For InSe (P6_3/mmc), I searched for the pressure that gives a volume per atom of 29.55 Å³ within 0.09 Å³, using calculations with rev-vdW-DF2 in VASP 6.6.1. Runs were possible only at 0, 0.5, 1 and 2 GPa, so I had to choose from these values.

My first run, at 1 GPa, gave 29.02 Å³. The value so far was too low. Since pressure lowers the volume per atom, I moved to 0 GPa, which gave 30.08 Å³. From a linear estimate based on the last two runs, the target should be at about 0.50 GPa. I ran the closest available setting, 0.5 GPa, and got 29.51 Å³. That is close enough to the target of 29.55 Å³, and the search ended after three runs.